### Progress on adjusting share of Cd replaced by Hg to bring the lattice parameter a of ZnCd3Se2S2 (Pmm2) to a target value

The question for ZnCd3Se2S2 (Pmm2) is at which share of Cd replaced by Hg its lattice parameter a reaches 4.1118 Å, within 0.0020 Å. We answer it with PBEsol calculations in VASP. The setup allows runs at 0, 33.3, 66.7, 83.3 and 100 % only, and nothing in between.

A first run at 0 % yields 4.1001 Å.
The first run already used the setting at the end of the range, and its value came out too low. Only settings on one side remain, so the next run used 66.7 %, which gave 4.1152 Å.
With the target lying between the results at 0 % and 66.7 %, the next setting is 33.3 %, and it yields 4.1066 Å.
Settings 33.3 % and 66.7 % sit next to each other and their results enclose the target of 4.1118 Å. Neither is close enough to count. The nearer one is 66.7 %, which gave 4.1152 Å. Drawing a straight line between the two results, the target would be met at roughly 53 %.